### Search over biaxial strain in the (001) plane for a chosen density of SrTiO3 (cubic perovskite)

Using PBE in Quantum ESPRESSO, I search for the biaxial strain in the (001) plane that gives SrTiO3 (cubic perovskite) a density of 4.882 g/cm³, with a tolerance of 0.005 g/cm³. The available settings are 0, +0.5, +1 and +1.5 %. I cannot run the calculation at any other value.

Starting at 0 %, I get 4.988 g/cm³. So far the result has been too high. Stretching a crystal usually lowers its density, which is why I chose +1 % for the next run. The result was 4.919 g/cm³.

The straight line through the last two results crosses the target at about +1.54 %. At the nearest setting, +1.5 %, I get 4.885 g/cm³. With that, the target is met and no further runs are needed.